The aim was to find, among 13 films that contain oxygen, a crystal whose ionisation energy is 7.31 eV to within 0.10 eV. Each candidate was calculated separately using PBE in VASP. Before these calculations, the structures were relaxed with a different method, r2SCAN. Earlier calculations provide the band gap for every candidate, as shown in the following table.

| candidate | crystal structure | film | band gap (eV) |
|---|---|---|---|
| Mg4ZnO5(100) | C2/m | 17.2 Å | 0.259 |
| LuVO4(001) | I4_1/a | 11.0 Å | 2.541 |
| NbVO5(010) | Cm | 9.2 Å | 1.690 |
| Ta2O5(010) | Pmmn | 13.0 Å | 1.061 |
| NaNO2(010) | Imm2 | 13.6 Å | 1.889 |
| Sr2TaGaO6(100) | I4/m | 11.1 Å | 3.259 |
| K2O(110) | antifluorite | 11.2 Å | 1.073 |
| ZrHfO4(001) | P-42_1m | 6.4 Å | 3.990 |
| ZrSO(101) | P4/nmm | 9.3 Å | 1.403 |
| Nb2O5(010) | Pmmn | 12.9 Å | 1.366 |
| LaTaSiGeO8(100) | I-4m2 | 10.4 Å | 2.597 |
| Li3Al2GaO6(010) | C2/m | 4.3 Å | 2.459 |
| HfO2(001) | Pbca | 10.1 Å | 3.732 |

For films that contain oxygen, previous results indicate that the band gap and the ionisation energy tend to rise together: where the band gap is larger, the ionisation energy is mostly higher as well. This informs the order of candidates.

The first candidate is Ta2O5(010), with a calculated ionisation energy of 5.57 eV. Since the result is below the target, I chose a crystal with a larger band gap, namely LuVO4(001) (2.541 eV), which gave 7.37 eV. With this result, the crystal sought has been found, after two runs.